Finding the biaxial strain in the (0001) plane that gives Mg2ZnO3 (P-3m1) a chosen birefringence

Let me now determine at which biaxial strain in the (0001) plane the birefringence of Mg2ZnO3 (P-3m1) equals -0.003 to within 0.001. I calculate it with PBEsol, running Quantum ESPRESSO. Keep in mind that the only settings I am able to compute are -2.4, -1.6, -0.8 and 0 %.

Starting at 0 %, I find -0.018.

My first run used a setting at one end of the range, and the value came out too low. That leaves settings on one side only, so I try −1.6 % next, which gives -0.003. That meets the target -0.003 within the tolerance, and I stop.